**BN (wurtzite): adjusting share of B replaced by Al to reach a prescribed mean nearest-neighbour distance**

The aim is to find the share of B replaced by Al at which the mean nearest-neighbour distance of BN (wurtzite) reaches 1.678 Å, within 0.020 Å. This is determined by a series of LDA calculations in VASP. Within this study, a crystal can be evaluated at 0, 16.7, 66.7, 83.3 and 100 % only.

The first run, at 83.3 %, gives 1.751 Å.

This is above the target, and a single run does not show in which direction to move. A second run is therefore made at 66.7 %, giving 1.682 Å. This is within the tolerance around the target, and no further runs are needed. The search required two runs in total.